The target here is a band gap of 5.153 eV for SiO2 (rutile), accepted within 0.040 eV. Runs at different values of the biaxial strain in the (100) plane are calculated with PBEsol in VASP 6.6.1 until one meets it. Runs are available only at the following settings: -1.6, -0.8, 0, +0.8 and +1.6 %.

Starting at 0 %, the calculation returns 5.318 eV. That is higher than needed. To find out which way to go, a second run is made at -1.6 %, with the result 5.701 eV.

The last two results define a straight line that reaches the target at about +0.69 %. Since the closest setting available is +0.8 %, the next run uses it and gives 5.141 eV. This result is within the tolerance, so the search ends here.